The task: find the share of In replaced by Al at which In5Sb2As3 (Cm) has an estimated Vickers hardness of 3.67 GPa, give or take 0.07 GPa. Each trial is a PET-MAD-S 1.6 calculation run in UPET 0.3.1. Only the settings 0, 20, 60, 80 and 100 % are open to us, so we work with these.

The first run, at 100 %, gives 5.26 GPa. We began at one end of the range and got a value above the target. The search can only continue in one direction now. Trying 80 % gives 4.72 GPa. A straight line through the last two runs reaches the target at about 41 %. The nearest available setting is 60 %, and it gives 4.29 GPa. From the last two results, a straight line suggests about 31 %. So we try 20 %, the nearest available setting. The result is 3.84 GPa. A linear estimate from the last two runs puts the target at roughly 5 %. The nearest setting we can use is 0 %, which gives 3.48 GPa. The search ends without a match. The target of 3.67 GPa falls between 0 % and 20 %, two neighbouring settings, and neither is close enough. The better of them is 20 %, at 3.84 GPa. A straight line between their results crosses the target at about 11 %.